This entry records the search for a crystal, among 12 crystals of space group C222_1, with an effective hole mass of 0.35 mₑ, within 0.07 mₑ. The effective hole mass is calculated with PBEsol in GPAW, one candidate at a time.

Earlier calculations provide the band gap for every candidate, as given in the following table.

```
candidate   band gap (eV)
AlIn2As3              0.4
SiCO4                 6.4
NaLiGa2Se4            1.9
GeSnF4                3.4
Zn3Te2Se              1.2
Y3TaO7                3.5
Si4GeSn               0.3
Sc3TaO7               3.4
Na2ZnSnO4             1.7
Na2ZnPbO4             0.9
Si2Ge3Sn              0.4
Zn5TeSeS3             1.3
```

Among crystals of space group C222_1, earlier results indicate that a larger band gap mostly goes with a larger effective hole mass. The choice of candidates follows this trend.

The initial calculation, for NaLiGa2Se4, returns 0.59 mₑ.

Too high, so Zn5TeSeS3 is tried next, with a smaller band gap of 1.3 eV. Its result is 0.37 mₑ.

The result is within the tolerance, and the search ends with this crystal.